# Finding the pressure that gives HfAl2PbO6 (P4/mmm) a chosen mean nearest-neighbour distance

The question here is at which pressure the mean nearest-neighbour distance of HfAl2PbO6 (P4/mmm) reaches 2.004 Å, within 0.001 Å. We answer it with RPBE calculations in VASP. The available settings are limited to 0, 2, 4 and 6 GPa.

Starting at 0 GPa, the result is 2.012 Å. Our current value is too high, and pressure usually brings the atoms closer together. The search therefore moves to 2 GPa, which gives 2.006 Å.

The step was in the right direction, so we keep going and run at 4 GPa. The result is 2.000 Å. The search ends without a match. The target of 2.004 Å falls between the results of the neighbouring settings 2 GPa and 4 GPa, yet both miss it by more than the tolerance. Of the two, 2 GPa comes closest with 2.006 Å. Drawing a straight line between them puts the target at about 2.7 GPa.